Crystals that contain bismuth: selection by effective hole mass

The aim is to find, among 9 crystals that contain bismuth, one with an effective hole mass of 5.8 mₑ to within 0.1 mₑ. Candidates are calculated one after another using r2SCAN+D3(BJ)-ATM in the unnamed plane-wave code. Each candidate's minimum direct gap, from earlier calculations, appears in the table below.

```
candidate	structure	minimum direct gap (eV)
In3BiTe5Se	Cm	0.53
NbBiC2	P6_3mc	1.44
LaAl2BiO6	R32	3.35
Bi2Sb2Te3Se3	Cm	0.70
CaBiS2F	P4/nmm	1.00
LaSc2BiO6	R3	3.41
GeBiTe3	P-31m	0.61
Bi4Se3O3	C2	1.42
Bi4S3O3	C2	1.75
```

Previous results show a trend within crystals that contain bismuth: a larger minimum direct gap mostly goes with a larger effective hole mass. The search uses this to choose.

First in line is CaBiS2F. Its calculated effective hole mass is 0.2 mₑ. Since the result falls short of the target, the next candidate is LaSc2BiO6, with a larger minimum direct gap of 3.41 eV. Its result is 5.8 mₑ. That crystal meets the target of 5.8 mₑ, and the search stops here.